Calculations with LDA in ABINIT, done for one candidate at a time, are used to find which of 8 crystals of space group Cmmm that contain oxygen has a band gap of 1.722 eV, within 0.070 eV. With PBE, the crystal structures had been relaxed prior to the calculations reported here. The mean atomic mass, already known, is listed for each candidate below.

| candidate | mean atomic mass (u) |
|---|---|
| HfSiO4 | 45.10 |
| VRuO4 | 36.00 |
| Mg3HgO4 | 42.19 |
| Mg3ZnO4 | 25.29 |
| Mg3SnO4 | 31.95 |
| TiWO4 | 49.28 |
| TiGeO4 | 30.75 |
| HfWO4 | 71.05 |

For crystals of space group Cmmm that contain oxygen, earlier results point to a trend: a higher mean atomic mass mostly comes with a smaller band gap. The choice of candidates follows it. The search begins with Mg3ZnO4, which gives 3.164 eV. Since the result is too high, the next candidate has a higher mean atomic mass. HfSiO4, with 45.10 u, gives 1.720 eV. After two runs, HfSiO4 gives 1.720 eV, which meets the target.